Question: for which volume per atom is the pressure of CaSe (CsCl type) equal to -2.9 GPa, within 0.2 GPa? I settle it with calculations at the r2SCAN level in the unnamed plane-wave code. I can only carry out calculations at 23.29, 24.011, 24.731 and 25.451 Å³ and at no other setting.

Starting at 24.731 Å³, I get -1.5 GPa. The result is too high. I know that a smaller volume means a higher pressure, so the next setting is 25.451 Å³. It gives -2.8 GPa. At 25.451 Å³ I obtain -2.8 GPa, which is close enough to -2.9 GPa. The search took two runs.